This page records a search among 11 crystals of space group P3m1 for a minimum direct gap of 1.03 eV, within 0.04 eV. Each candidate is calculated in turn with PBE+D3 in GPAW. Prior to these calculations, the structures were relaxed with PBE+D3(BJ).

The mean atomic mass is already known for each candidate and is listed below.

```
candidate    mean atomic mass (u)
Al4Se3S                      47.1
Ag4I3Cl                     106.0
Al4Te2SeS                    59.3
Al4TeSe2S                    53.2
Ga2In2TeSe3                  91.7
In4Se3S                      91.0
Ga2TeSe                      86.5
Ga4Se3S                      68.5
Ga3InSe3S                    74.1
Ga3InTe4                    104.3
ZnSnS3                       56.1
```

Earlier results for crystals of space group P3m1 show that those with a higher mean atomic mass mostly have a smaller minimum direct gap. This was used to guide the choice of candidates.

The search is started with ZnSnS3. Its minimum direct gap is found to be 0.86 eV. Too low a value is found, so the search moves to a lower mean atomic mass. For Al4Se3S, with 47.1 u, 2.21 eV is obtained. The linear estimate from the last two results is a mean atomic mass of about 55.0 u. The remaining candidate nearest to that is Al4TeSe2S, at 53.2 u, and it gave 1.37 eV. Search outcome: no match. According to the guiding rule and the values computed so far, the wanted crystal should have a mean atomic mass in the range 53.2 u to 56.1 u. No candidate left untested falls within this range. The closest value, 0.86 eV, was given by ZnSnS3.